### In search of the right biaxial strain in the (001) plane: the density of NiCuRh (I4mm)

My question here is simple: what biaxial strain in the (001) plane brings the density of NiCuRh (I4mm) to 10.03 g/cm³, give or take 0.01 g/cm³? To find out, I ran PBE calculations in Quantum ESPRESSO 7.5. The settings available to me were limited to -1, 0, +1 and +2 %.

At 0 %, the result is 9.98 g/cm³.

So far the value was too low. It is well established that stretching a crystal usually lowers its density, so the next setting to try was -1 %, and it gave 10.03 g/cm³. This falls within the tolerance, and I stopped there.